For Co4NiSi10 (I4/m), we searched for the biaxial strain in the (001) plane that brings the volume per atom to 12.482 Å³, allowing a deviation of 0.010 Å³, using PBEsol as implemented in VASP. Runs are available at -2.25, -1.5, -0.75 and 0 % and at no other settings.

The first run, at 0 %, gives 12.548 Å³.

The value so far is too high. Since stretching a crystal usually gives it more volume, the next run moved to -1.5 %, which gave 12.409 Å³.

From a straight line through the last pair of results, the target should be reached near -0.71 %. The nearest setting available to us is -0.75 %, and it yields 12.479 Å³.

This is close enough to 12.482 Å³ to satisfy the tolerance, and the search stops at this point.